The search seeks, among 12 crystals that contain scandium, one with a density of 7.1 g/cm³ to within 0.2 g/cm³, calculating each candidate in turn with r2SCAN in VASP. The candidates, with their known mean atomic mass:

```
candidate	structure	mean atomic mass (u)
ScIn2N3	P-3m1	52.77
ScAl3	Cu3Au type	31.48
ScAlBi2O6	P4/mmm	58.59
La3ScAl4O12	Im-3m	38.08
LiSc2Ga2	P4/mbm	47.26
YScSi2O7	C2	27.46
Sc4InN5	C2/m	36.47
YScV2Si4S4	I4mm	39.69
ScAl3N4	P-43m	22.74
ScTaGa2Ni2	Pmc2_1	80.46
Sc6AlInN8	C2/m	32.72
Ba2ScGaO4F2	I4/mmm	49.13
```

Candidates are selected according to a trend among crystals that contain scandium: earlier results show that a higher mean atomic mass mostly goes with a higher density.

Calculation begins with YScV2Si4S4, whose density is 4.1 g/cm³.

Since the value is too low, ScAlBi2O6 follows, with its higher mean atomic mass of 58.59 u. The result is 8.1 g/cm³.

From the last two results, a linear estimate gives a mean atomic mass of about 53.87 u. The closest candidate left is ScIn2N3 (52.77 u), which gives 7.1 g/cm³.

It is thus the crystal sought, found after three runs.